### Adjustment of share of S replaced by Se to set the density of W3MoTe2S6 (Pm)

At what share of S replaced by Se does the density of W3MoTe2S6 (Pm) equal 8.5 g/cm³ to within 0.1 g/cm³? This is determined by PBE+D3(BJ) calculations in VASP. The set of permitted settings is restricted to 0, 16.7, 50, 83.3 and 100 %.

The search begins at 100 %, where the value obtained is 9.1 g/cm³.

With 83.3 %, the next run gives 8.9 g/cm³. This setting was chosen because the first run, made at the outermost available setting, gave a value above the target, which leaves settings on one side only.

Assuming a straight line through the last two results, the target lies near 50 %. The run is made at the closest available setting, 50 %, and gives 8.5 g/cm³.

The deviation from 8.5 g/cm³ is within the tolerance. The search is complete after three runs.

Every run from the preceding description appears in the table below, in sequence.

```
share replaced (%)  density (g/cm³)
100                             9.1
83.3                            8.9
50                              8.5
```